Search over pressure for a specified volume per atom of C4S3Cl4 (P-1)

Target for this series: a volume per atom of 17.03 Å³ for C4S3Cl4 (P-1), within 0.20 Å³, by adjusting the pressure. Calculations are done with rVV10 in the unnamed code. Only the settings 0, 1.5, 3 and 4.5 GPa were available for the calculations.

At 1.5 GPa, the result was 18.75 Å³. Given that pressure lowers the volume per atom, a value that is too high indicates on which side the next setting should lie. Accordingly, 3 GPa was chosen and gave 17.80 Å³. A straight line through the last two runs reaches the target at about 4.2 GPa. The nearest available setting, 4.5 GPa, gave 17.10 Å³. The target is thus met within the tolerance, and the search concludes.